The question is at which pressure the lattice parameter a of AgI (wurtzite) reaches 4.4718 Å, within 0.0080 Å. This is answered by calculations with PBEsol in Quantum ESPRESSO 7.5. Runs can only be performed at the following settings: 0, 1, 2 and 4 GPa.

A first calculation was made at 0 GPa, giving 4.5591 Å.

The value so far is too high. Since pressure usually shortens the lattice parameters, the next run uses 1 GPa, which gives 4.5159 Å.

The linear estimate based on the last two points is about 2.0 GPa. Since 2 GPa is the nearest setting that can be used, it was run next and yields 4.4772 Å.

With this, the tolerance is satisfied and the search was stopped.